### Finding the strain along [001] under uniaxial stress at which Zn4SeS3 (Pm) reaches a target minimum direct gap

The task is to find the strain along [001] under uniaxial stress at which Zn4SeS3 (Pm) has a minimum direct gap of 3.32 eV, to within 0.01 eV. Each run uses mBJ in VASP. The crystal structures had been relaxed with r2SCAN before these calculations. Runs can only be done at -0.75, 0, +0.75 and +1.5 %. Nothing in between is available.

A first run at 0 % gives a value of 3.35 eV.

The first value lies above the target. Which way to move is not yet known, so a second run follows at −0.75 %, with 3.38 eV.

Joining the last two results by a straight line gives about +0.75 % for the target. At +0.75 %, the nearest setting, the result is 3.31 eV.

The target of 3.32 eV is met within the tolerance, and the search finishes after three runs.

Each run described in this section is given in the table, ordered by when it was made.

<table>
<tr><th>strain (%)</th><th>minimum direct gap (eV)</th></tr>
<tr><td>0</td><td>3.35</td></tr>
<tr><td>−0.75</td><td>3.38</td></tr>
<tr><td>0.75</td><td>3.31</td></tr>
</table>